I want the work function of ZrTiN2 (R-3m) to come to 2.74 eV, within 0.02 eV, and I search for the thickness of a film with (11-20) faces that achieves this with PBE calculations in VASP 6.6.1. I can only run the calculations at 4.7, 6.3, 7.8 and 9.4 Å, so the answer must be picked from these settings.

At 4.7 Å, the first result is 3.07 eV.

My first run already used a setting at one end of the range, and its value came out too high. That leaves only settings on one side, so I try 6.3 Å next. It gives 2.94 eV.

The direction is right but the step was not large enough. I continue to 7.8 Å and obtain 2.80 eV.

I moved in the right direction but fell short, so the next run is at 9.4 Å, further on. It gives 2.74 eV.

This meets the target of 2.74 eV within the tolerance, and the search stops.